Finding a prescribed transverse speed of sound within crystals of three elements

We look among 11 crystals of three elements for one with a transverse speed of sound of 2.127 km/s, within 0.100 km/s. The candidates are calculated one after the other with PBEsol, using the unnamed plane-wave code.

Previous calculations provide the volume per atom of each candidate, and the table below gathers them together.

```
candidate,volume per atom (Å³)
ZrTaC2 (R-3m),11.74
TaNbP2 (Pc),15.50
InCu7O4 (C2/m),13.87
MnCo5Pd2 (I4/mmm),11.85
CuAg2Sn (I-4m2),16.82
Ti2GaCu (I4/mmm),14.44
HfZn3Ga3 (R-3m),17.43
Zn3Te2S (P3m1),24.92
YSc5N6 (C2/m),11.69
HfMoSi (P-62m),16.13
ThInTe (P4/nmm),28.44
```

Earlier results for crystals of three elements show that those with a larger volume per atom mostly have a lower transverse speed of sound. This guides the choice of the next candidate. The search begins with TaNbP2, for which the calculation gives 3.659 km/s. As the result lies above the target, the next choice is Zn3Te2S, with a larger volume per atom of 24.92 Å³. It gives 2.193 km/s. This crystal is therefore the one we were looking for, and no further candidates need checking.